Using PBEsol in VASP 6.6.1, we look for the pressure at which the mean nearest-neighbour distance of Pt7Si4 (Imm2) comes to 2.4232 Å, with a tolerance of 0.0010 Å. We can only run the calculations at 0, 2, 4 and 8 GPa.

The search starts at 4 GPa, where the result is 2.4129 Å. So far the result is too low. We know that pressure usually brings the atoms closer together. This points to 2 GPa, which yields 2.4180 Å. We fit a straight line to the last two runs and find the target at roughly 0.0 GPa. Running at 0 GPa, the nearest available setting, gives 2.4234 Å. This lies within the tolerance of the target, so the search ends after three runs.

To keep track of the steps, the table below sets out every run in the order in which it happens.

| pressure (GPa) | mean nearest-neighbour distance (Å) |
|---|---|
| 4 | 2.4129 |
| 2 | 2.4180 |
| 0 | 2.4234 |